Using PBEsol in VASP 6.6.1, I searched for the pressure that brings the maximum zone-centre phonon frequency without LO shift of GaBP2 (P-4m2) to 683 cm⁻¹, within 1 cm⁻¹. Runs can be done at 0, 1.5, 3 and 4.5 GPa and at no other setting.

I began with a run at 0 GPa and got 675 cm⁻¹. Starting from the extreme setting gave a result below the target, so there was only one direction left to go. I moved to 3 GPa, and the result was 691 cm⁻¹.

Following a straight line through the last two runs leads to about 1.5 GPa. The nearest available setting, 1.5 GPa, gave 683 cm⁻¹. Since this lies within the tolerance, no further runs were needed. The search took three runs in total.